Lattice parameter a of GaIn4As5 (Cm) as a function of share of In replaced by Al

Which share of In replaced by Al gives GaIn4As5 (Cm) a lattice parameter a of 7.05 Å, within 0.02 Å? Runs with PBEsol in VASP settle it. The search is limited to 0, 37.5, 50, 75 and 100 %, as runs at other settings are not possible.

Starting at 50 % gives 7.13 Å. The value is above the target. With one run the direction is unknown, so a second run follows at 37.5 %. It gives 7.19 Å.

The last two results, joined by a straight line, hit the target at about 67 %. A run at 75 %, the nearest setting, gives 7.04 Å. That result is close enough to 7.05 Å. The search stops after three runs.